We have 11 single layers that contain selenium and want one with an effective hole mass of 0.206 mₑ, give or take 0.020 mₑ. The effective hole mass is calculated with GLLB-SC, using GPAW, for one crystal at a time. Before these calculations, the structures had been relaxed with PBE+D3(BJ), which is not the method used for the values here. From earlier calculations we already know the band gap of every candidate. These values are collected in the following table.

| candidate | band gap (eV) |
|---|---|
| W2Se3S | 2.29 |
| MoSe2 | 2.14 |
| HfSe2 | 1.23 |
| WMoSe4 | 2.12 |
| ZrSeS | 1.47 |
| ZrHfSe4 | 1.11 |
| Mo2Se3S | 2.19 |
| PtSnSeS3 | 2.08 |
| Sn2SeS3 | 2.00 |
| HfSnSe4 | 1.28 |
| W2MoSe3S3 | 2.33 |

The search is guided by a trend seen in earlier results for single layers that contain selenium, where a larger band gap mostly goes with a larger effective hole mass. The first candidate is W2MoSe3S3, and its effective hole mass comes out as 0.494 mₑ. That is too high, so we turn to a crystal with a smaller band gap: ZrSeS, with 1.47 eV. It gives 0.256 mₑ. A straight line through the last two results puts the target at a band gap of about 1.29 eV. Of the candidates left, HfSnSe4 comes nearest, with 1.28 eV, and it gives 0.309 mₑ. With HfSnSe4, the result moved away from the target although the band gap pointed the other way. We take this into account and go on. Since we are above the target, we move to a smaller band gap. The candidate is ZrHfSe4 (1.11 eV), and it gives 0.213 mₑ. This crystal is the one we were looking for, since its result lies within the tolerance of the target.